**Finding the right strain along [111] under uniaxial stress for a target volume per atom in BP (zinc blende)**

At which strain along [111] under uniaxial stress does the volume per atom of BP (zinc blende) come to 11.69 Å³, within 0.01 Å³? I tried to answer this with PET-OMat-S calculations in UPET 0.3.1. The settings available to me were limited to -1.5, -1, -0.5 and 0 %.

My first run, at 0 %, gives 11.74 Å³. So far the value was too high. It is well established that stretching a crystal usually gives it more volume, so the next setting to try was −0.5 %, and it gave 11.69 Å³. That is close enough to the target of 11.69 Å³, so the search ends after two runs.